Which strain along [0001] under uniaxial stress brings the minimum direct gap of InAlN2 (R-3m) to 1.659 eV within 0.020 eV? Runs with PBE in CP2K 2026.2 answer this. We can only run the calculations at 0, +0.75, +1.5 and +2.25 %.

Starting at +1.5 % yields 1.720 eV. The value is too high, but the direction is not yet known. A second run at +0.75 % gives 1.830 eV.

From the last two runs, a straight line hits the target at roughly +1.92 %. At +2.25 %, the closest setting, the result is 1.607 eV. Neighbouring settings +1.5 % and +2.25 % bracket the target of 1.659 eV. Neither result is close enough. The nearer one is +2.25 %, with 1.607 eV. A straight line between them meets the target at about +1.90 %.